The aim was to find the biaxial strain in the (0001) plane at which the density of CdGeN2 (R3m) reached 6.50 g/cm³, within 0.01 g/cm³. Calculations with PET-OMAD-S in UPET 0.3.1 were used. Runs were possible only at -1, 0, +1 and +2 %.

The search started at 0 %, which gave 6.59 g/cm³.

The value so far was too high. Since stretching a crystal usually lowers its density, the next run used +1 %, which gave 6.50 g/cm³.

The result fell inside the tolerance, so no further runs were made. The search took two runs.